### Finding the biaxial strain in the (001) plane that gives TiN (rock salt) a target mean nearest-neighbour distance

For TiN (rock salt), we look for the biaxial strain in the (001) plane giving a mean nearest-neighbour distance of 2.028 Å, accepting results within 0.005 Å. The calculations use LDA in VASP. The workflow supports runs at the following settings only: -4.5, -3, -1.5 and 0 %.

Starting at 0 % gives a value of 2.088 Å. At this point the result is too high. It is known that stretching a crystal usually moves its atoms apart, so the search moves to -3 %, obtaining 2.026 Å.

This lies within the tolerance, so the search ends. An interpolation between the runs puts the exact target of 2.028 Å at roughly -2.90 %.